Pressure needed for a chosen static permittivity in SrF2 (fluorite)

The static permittivity of SrF2 (fluorite) should come to 5.88, give or take 0.07. We vary the pressure and compute the static permittivity with PBE+D4 in VASP 6.6.1. The available settings are 0, 2, 4, 6 and 8 GPa. No other settings can be run.

Starting at 0 GPa yields 7.29.
After a first run at the end of the range that came out too high, only one direction is left. 2 GPa gives 6.80.
From the last two runs, a straight line hits the target at roughly 5.8 GPa. At 6 GPa, the closest setting, the result is 6.14.
A straight line through the last two points gives about 7.6 GPa. The nearest available setting is 8 GPa. It yields 5.92.
That is close enough to 5.88. The search stops after four runs.